## Which value of the share of F replaced by H brings NaF (rock salt) to the wanted density

To see where the density of NaF (rock salt) comes to 1.70 g/cm³ within 0.07 g/cm³, I varied the share of F replaced by H and calculated each case with PW91 in GPAW 26.7.0. The settings available to me are 0, 25, 50, 75 and 100 %, and nothing in between.

I began with 25 %, which gave 2.39 g/cm³.

That is too high, and from one run I couldn't tell which way to go, so I tried 75 % next. It gave 1.74 g/cm³. That falls within the tolerance, so I did not need further runs. It took two runs in all.